**Finding the strain along [0001] under uniaxial stress that gives Sn3SeS5 (P3m1) a chosen uniaxial stress**

At which strain along [0001] under uniaxial stress does the uniaxial stress of Sn3SeS5 (P3m1) come to −0.5 GPa, within 0.1 GPa? We determine this with PBE+D3(BJ) in CP2K 2026.2. The available settings are -3, -1.5, +1.5 and +3 %, and no others.

A first calculation at +1.5 % gives 0.4 GPa. The value so far is too high. Since more stretching needs more tensile stress, the next run moves to −3 %, which gives −1.0 GPa. A straight line through the last two runs reaches the target at about −1.4 %. The nearest available setting is −1.5 %, and it gives −0.5 GPa. This is close enough to the target of −0.5 GPa, which ends the search after three runs.